The task is to find, among 9 crystals of three elements, one with a formation energy of -2.5133 eV/atom, give or take 0.0900 eV/atom. Each candidate is calculated in turn with PBE in VASP 6.6.1. Each candidate's mean nearest-neighbour distance is already known from past calculations. The table gathers them in one place.

\begin{tabular}{lrr}
\hline
candidate & structure & mean nearest-neighbour distance (Å) \\
\hline
LaGePb & P-6m2 & 3.0542 \\
MgCr4S8 & R3m & 2.3845 \\
Al2GaF9 & P-3m1 & 1.8291 \\
Si3GeO8 & P3m1 & 1.6233 \\
In2AsP & P-4m2 & 2.6160 \\
Fe2PbO4 & Ama2 & 1.9245 \\
Mg4ZnS5 & C2/m & 2.5872 \\
Mn2BiSb & P-6m2 & 2.7838 \\
CaMoO4 & I4\_1/amd & 1.8809 \\
\hline
\end{tabular}

Among crystals of three elements, a larger mean nearest-neighbour distance usually goes with a higher formation energy. The search uses this as a guide.

1. The search opens with Al2GaF9. Its formation energy is -3.2098 eV/atom.
2. The result falls short. We turn to a crystal with a larger mean nearest-neighbour distance: Fe2PbO4, at 1.9245 Å. Its result is -1.1288 eV/atom.
3. By a linear estimate, the target sits at a mean nearest-neighbour distance of about 1.8610 Å. The best match left is CaMoO4, whose mean nearest-neighbour distance is 1.8809 Å. The calculation gives -2.5689 eV/atom.

This crystal matches -2.5133 eV/atom closely enough. The search is over.